### Biaxial strain in the (0001) plane as a control on the mean nearest-neighbour distance of GaInO3 (R3c)

This section traces a search for the biaxial strain in the (0001) plane at which the mean nearest-neighbour distance of GaInO3 (R3c) equals 1.9529 Å, within 0.0030 Å, based on PBEsol calculations performed in VASP 6.6.1. Calculations are available only at the following settings: -3, -1.5, 0, +1.5 and +3 %.

Starting at 0 %, the result is 1.9794 Å. The current value is too high, and the physics offers a clear guide here: stretching a crystal usually moves its atoms apart. Following this, the search turns to -1.5 %, where the value is 1.9664 Å.

A linear estimate from the last two results places the target near -3.1 %. We therefore run at -3 %, the closest available setting, and obtain 1.9542 Å. With the result now inside the tolerance, the search ends. It required three runs in all.

The following table summarizes each of the runs described above, in order of execution.

```
strain (%)  mean nearest-neighbour distance (Å)
0                                        1.9794
-1.5                                     1.9664
-3                                       1.9542
```